We want to find the thickness of a film with (10-10) faces at which GaN (wurtzite) has a surface energy of 1.622 J/m², to within 0.008 J/m². The calculations are done with PBEsol in VASP 6.6.1. The runs can only be carried out at the following settings: 5.5, 8.3, 11 and 13.8 Å.

At 11 Å, the first calculation gives 1.777 J/m². Too high. To learn the direction, we make a second run at 8.3 Å, which yields 1.753 J/m². Right direction, not far enough. A run at 5.5 Å gives 1.621 J/m². This lies within the tolerance around the target of 1.622 J/m², so the search ends after three runs.

Below, the runs described in this section are listed in the order in which they were done.

```
thickness (Å)  surface energy (J/m²)
11                             1.777
8.3                            1.753
5.5                            1.621
```